Search among sheets that contain niobium for a set work function

This memo tracks a search over 10 sheets that contain niobium. Target work function: 5.001 eV, within 0.040 eV. Runs use rev-vdW-DF2 in VASP, one crystal at a time.

Earlier calculations give the mean nearest-neighbour distance of each candidate:

| candidate | form | mean nearest-neighbour distance (Å) |
|---|---|---|
| NbWS4 | 2 layers | 2.4264 |
| HfNbTe2Se2 | single layer | 2.6985 |
| NbCrSe2S2 | single layer | 2.4277 |
| Nb2PdS6 | single layer | 2.4077 |
| NbCrTe4 | single layer | 2.7192 |
| ZrNbTe2S2 | 2 layers | 2.6100 |
| NbBiCl | 2 layers | 2.7079 |
| NbWSe4 | single layer | 2.5570 |
| NbSnS4 | 2 layers | 2.4775 |
| NbWTe4 | single layer | 2.7495 |

For sheets that contain niobium, earlier results show a trend: those with a larger mean nearest-neighbour distance mostly have a smaller work function. The search uses this.

First candidate: NbSnS4. Its work function is 5.908 eV. Too high, so we look for a larger mean nearest-neighbour distance. HfNbTe2Se2 has 2.6985 Å. It gives 4.894 eV. Too low. We choose ZrNbTe2S2, with a smaller mean nearest-neighbour distance of 2.6100 Å. It gives 4.975 eV. The target was 5.001 eV. This crystal meets it, so the search stops.